At which thickness of a film with (110) faces does the electron affinity of InN (zinc blende) come to 4.633 eV, to within 0.020 eV? This is answered here by PBE calculations using GPAW. No settings other than 3.6, 5.4, 7.1 and 8.9 Å are available for runs.

The initial run is carried out at 8.9 Å and gives 4.748 eV. The first run was made at an extreme of the available settings, and the value obtained was too high. Only the settings on one side therefore remain, and 5.4 Å is taken next. It gives 4.552 eV.

Since the target falls between the values obtained at 5.4 Å and 8.9 Å, a run is made at 7.1 Å, between them, giving 4.642 eV. The tolerance is met, and no further runs are needed. In all, three runs were made.